## Data on Fe2CoGe (F-43m): biaxial strain in the (110) plane and the resulting in-plane stress

At which biaxial strain in the (110) plane does the in-plane stress of Fe2CoGe (F-43m) come to −9.3 GPa, within 0.8 GPa? Calculations with PBEsol in VASP 6.6.1 are used to answer this. Calculations are available only at the following settings: -2, -1, +1 and +2 %.

Starting at −1 %, the result is −4.3 GPa.
The next run uses −2 % and gives −9.1 GPa. This choice follows from the value so far being too high, since more stretching needs more tensile stress.
As this falls within the tolerance, the search is complete.